The question is which biaxial strain in the (110) plane brings the volume per atom of NbAs (I4_1md) to 18.114 Å³ within 0.040 Å³. I calculate this with CHGNet 0.3.0 in the chgnet package. My calculations cover -2, -1, 0, +1 and +2 % and nothing else.

I start at 0 %, which gives 17.866 Å³. Because stretching a crystal usually gives it more volume and the current value is too low, the next setting to try is +1 %. It gives 17.997 Å³. A straight line through the last two runs reaches the target at about +1.9 %. The nearest available setting is +2 %, which gives 18.179 Å³. I could not find a setting within the tolerance. +1 % and +2 % are adjacent settings whose results bracket 18.114 Å³, yet both miss it. +2 % comes closest, at 18.179 Å³. Interpolating linearly between them puts the target at about +1.6 %.